The search varies the share of Si replaced by C until the mean nearest-neighbour distance of Si (diamond) matches 2.108 Å within 0.040 Å, using BLYP in Quantum ESPRESSO. Runs are possible at 0, 25, 50, 75 and 100 % only.

At 50 %, the first calculation gives 1.913 Å. The value is too low, and a single run gives no direction, so the next run uses 100 %. It yields 1.559 Å.

The last two runs, joined by a straight line, point to about 22 %. The search takes 25 %, the nearest available, and obtains 2.103 Å. This lies within the tolerance, so the search stops here.

The table below lists every run described above, in the order of execution.

```
share replaced (%)  mean nearest-neighbour distance (Å)
50                                                1.913
100                                               1.559
25                                                2.103
```